**YAlGa2N4 (Pm): finding the biaxial strain in the (001) plane that gives the wanted mean nearest-neighbour distance**

The question here is which biaxial strain in the (001) plane brings the mean nearest-neighbour distance of YAlGa2N4 (Pm) to 1.9384 Å, within 0.0010 Å. I ran PBEsol in VASP 6.6.1 to find it. The available runs cover -1.6, -0.8, 0, +0.8 and +1.6 % and nothing in between.

I start at -0.8 % and get 1.9363 Å.

With the value too low, I used what is known from physics: stretching a crystal usually moves its atoms apart. That pointed me to 0 %, and the run gave 1.9416 Å. I found no setting that works. -0.8 % and 0 % are neighbouring settings, and the target of 1.9384 Å lies between their results, but neither result is within the tolerance. The closer one is -0.8 %, at 1.9363 Å. A straight line between the two results reaches the target at about -0.48 %.